## The biaxial strain in the (001) plane at which Si2GeO6 (C2) reaches the wanted volume per atom

For Si2GeO6 (C2), we want a volume per atom of 13.81 Å³ (within 0.03 Å³) and ask which biaxial strain in the (001) plane gives it. Calculations with PBE in VASP 6.6.1 were used to find out. Our choice was restricted to the settings we could actually run, which were 0, +0.8, +1.6 and +2.4 %.

We started at +1.6 % and got 14.01 Å³. So far the value is too high. We know that stretching a crystal usually gives it more volume, so the next step was +0.8 %, which gave 13.83 Å³. This is close enough to 13.81 Å³, and we are done after two runs.